For InN (wurtzite), the biaxial strain in the (0001) plane giving a phonon-limited hole mobility at 300 K of 78 cm²/(V s) (within 2 cm²/(V s)) is determined by a series of PBEsol runs in Quantum ESPRESSO. Mobilities combine HSE06 bands (VASP) with GGA electron–phonon couplings (Quantum ESPRESSO). Calculations are available for 0, +1.2, +2.4 and +3.6 % only.

Starting at 0 %, a value of 51 cm²/(V s) is obtained. The first run was made at the extreme setting and gave a value that is too low, so only settings on one side remain. The next run, at +2.4 %, gives 79 cm²/(V s).

This result lies within the tolerance, so no further runs are made. Interpolation between the runs places exactly 78 cm²/(V s) at about +2.31 %.